The question was at which biaxial strain in the (001) plane the band gap of ZrHf3O8 (Pmm2) reaches 3.99 eV, within 0.02 eV. I answered it with PBEsol calculations in SIESTA. The crystal structures were relaxed with PBE before these calculations. For the setting itself, the options are limited to -1.6, -0.8, 0, +0.8 and +1.6 %.

The first run, at 0 %, gave 4.29 eV. Since the value was too high and a single run gives no direction, I tried +1.6 % next and got 4.00 eV. Since that falls inside the tolerance, no further runs were needed. In total it took two runs.